This search looks among 12 crystals that contain indium for one with a band gap of 1.407 eV, within 0.070 eV. Candidates are calculated one by one with MS2 in GPAW. The crystal structures were relaxed beforehand with another method, PBEsol.

For each candidate, the known mean atomic mass is shown in the table.

| candidate | structure | mean atomic mass (u) |
|---|---|---|
| In3IBr2 | P-6m2 | 105.2 |
| Ga3InP4 | Cm | 56.0 |
| AlInO3 | R3c | 38.0 |
| In3SbAs2 | P3m1 | 102.7 |
| Ga5InSbAs2P3 | Pm | 69.0 |
| ScInN2 | R3m | 46.9 |
| AlInP2 | R3m | 50.9 |
| AlGaIn3As2P3 | Pm | 68.4 |
| AlIn2Sb3 | I-4m2 | 103.7 |
| In3Ge | Fm-3m | 104.3 |
| Al2GaInSbAsP2 | Pm | 62.1 |
| In2Se3 | Imm2 | 93.3 |

Among crystals that contain indium, a higher mean atomic mass mostly goes with a smaller band gap. This follows from earlier results and guides the search.

First, Al2GaInSbAsP2 is calculated. The result is 0.693 eV.

The value falls short of the target. AlInO3, whose mean atomic mass is lower at 38.0 u, is calculated next. It gives 2.758 eV.

A linear estimate from the last two results gives a mean atomic mass of about 53.8 u. The closest remaining candidate is Ga3InP4, at 56.0 u. It gives 1.728 eV.

This search closes without a result. The target is 1.407 eV. The results so far place the wanted mean atomic mass between 56.0 u and 62.1 u. No untried candidate has a value there. The best result was 1.728 eV, for Ga3InP4.